Our question is which of 15 crystals that contain silver has an effective hole mass of 0.124 mₑ, allowing a tolerance of 0.030 mₑ. We calculate the effective hole mass with r2SCAN in VASP, one candidate after another. We can draw on earlier calculations here, since they give the band gap of every candidate. The table that follows summarizes them.

| candidate | structure | band gap (eV) |
|---|---|---|
| NaAgSe | P4/nmm | 0.75 |
| ScAgS2 | P3m1 | 1.83 |
| GaAgHg2S4 | I-42m | 0.52 |
| K2TaAgS4 | Fddd | 2.77 |
| Sc4CuAg3O8 | R-3m | 2.30 |
| Na2AgSbBr6 | Fm-3m | 1.02 |
| Na4Ag5P3 | P-1 | 0.56 |
| AlAgSnTe4 | I-4 | 0.90 |
| Ag2HgSiTe3O | Cm | 0.54 |
| NaIn2AgSe4 | I-4 | 1.10 |
| AlAgHg2Te4 | I-42m | 0.50 |
| NaBeAgSnSe4 | I-4 | 0.60 |
| Cs2AgAuBr6 | I4/mmm | 0.61 |
| Sc2AgAsSe2 | I-4m2 | 1.28 |
| Na2YAgBr6 | Fm-3m | 3.12 |

Earlier work on crystals that contain silver shows a trend that helps here, since a larger band gap tends to come with a larger effective hole mass. Following this trend, we can pick the next candidate more sensibly.

We begin with ScAgS2, whose effective hole mass comes out as 0.481 mₑ. Since the result is too high, the next candidate should have a smaller band gap. Na2AgSbBr6, at 1.02 eV, gives 0.319 mₑ. This is too high, so we next try a crystal with a smaller band gap: Ag2HgSiTe3O, whose band gap is 0.54 eV. It gives 0.385 mₑ. The result for Ag2HgSiTe3O has moved away from the target, against our rule of thumb, which shows that the band gap is not all that matters. We continue the search from here. To bring the value down toward the target, we pick a crystal with a smaller band gap, namely AlAgHg2Te4 with 0.50 eV. It yields 0.133 mₑ. That is close enough to 0.124 mₑ, which makes this crystal the one we wanted. We needed four runs to find it.